For 10 crystals of three elements, the question is which one has an effective hole mass of 0.511 mₑ, give or take 0.100 mₑ. The effective hole mass of each candidate is calculated in turn with MS2 in GPAW 26.7.0. For the crystal structures, a prior relaxation with r2SCAN was used.

Listed below is the minimum direct gap of the candidates, as found in earlier calculations.

```
candidate         structure  minimum direct gap (eV)
CdPbTe2                 R3m                      1.5
AlIn2As3                 Pm                      0.7
ScTaO4                P-4m2                      3.1
ScAlO3     cubic perovskite                      2.7
HfSiO4                P-4m2                      3.0
SiCO4                  P321                      6.6
VBO4                    I-4                      3.2
ScInO3                  R32                      3.4
LiGaSe2               I-42d                      2.7
RbClO3                  R3m                      5.8
```

For crystals of three elements, earlier results suggest that the effective hole mass is mostly larger where the minimum direct gap is larger. Candidates are chosen with this in mind.

1. The first candidate is ScAlO3, and its effective hole mass comes out as 0.664 mₑ.
2. That is too high, so a crystal with a smaller minimum direct gap comes next: CdPbTe2, with 1.5 eV. It gives 0.477 mₑ.

That makes it the crystal sought, and the search stops after two runs.